Biaxial strain in the (100) plane needed for BiI (C2/m) to reach a target band gap

For BiI (C2/m), the biaxial strain in the (100) plane was sought at which the band gap equalled 0.433 eV to within 0.020 eV. All runs used PBE+D3(BJ) in Quantum ESPRESSO 7.5. The calculations could be set up at 0, +1.2, +2.4 and +3.6 % and at no other settings.

The search started at +3.6 %, which gave 0.227 eV. The initial setting was at one end of the range, and the result was too low. All remaining candidates lay on one side of it. The next run used +2.4 % and gave 0.330 eV. A linear estimate from the last two results put the target at about +1.2 %. The run was made at +1.2 %, the closest setting, and gave 0.445 eV. This satisfied the target value, 0.433 eV, within the tolerance. The search was stopped after three runs.